Share of Ge replaced by Si as a means of setting the density of Pd2Ge (P-62m)

At what share of Ge replaced by Si does the density of Pd2Ge (P-62m) reach 10.02 g/cm³, within 0.06 g/cm³? We answer this with PBEsol calculations in VASP. Runs are limited to 0, 33.3, 66.7 and 100 %, and no intermediate settings are available.

The first run, at 0 %, gives 10.72 g/cm³. At the extreme setting used first, the value was too high. Settings on one side are therefore the only ones left, and 33.3 % was tried next. It gave 10.33 g/cm³. A straight line through the last two runs reaches the target at about 60 %. The nearest available setting is 66.7 %, which gives 9.99 g/cm³. The target value is thus reached within the tolerance, and the search ends at this point.